### Finding the pressure that gives Mg2SeS (P3m1) a chosen density

Our goal is a density of 2.88 g/cm³ for Mg2SeS (P3m1), within 0.02 g/cm³, and the setting we can change is the pressure. We find it by running PBE calculations in Quantum ESPRESSO 7.5. It helps to know from the start that runs are possible only at 0, 2, 4 and 6 GPa and at no setting in between.

To start, we run the calculation at 0 GPa. It gives 2.66 g/cm³. At this point the result is too low. Here a basic fact helps us: pressure raises the density. Following it, we choose 2 GPa for the next run and obtain 2.76 g/cm³. If we draw a straight line through the last two results, it meets the target at roughly 4.4 GPa. We take the closest available setting, 4 GPa, and get 2.85 g/cm³. The last step went the right way but not far enough, so the next run is at 6 GPa, further on. It gives 2.93 g/cm³. Between 4 GPa and 6 GPa there is no further setting to try, and the target of 2.88 g/cm³ falls between their results. Since neither lies within the tolerance, no setting matches. Of the two, 4 GPa comes closest, giving 2.85 g/cm³. Joining the two results by a straight line, we would reach the target at about 4.7 GPa.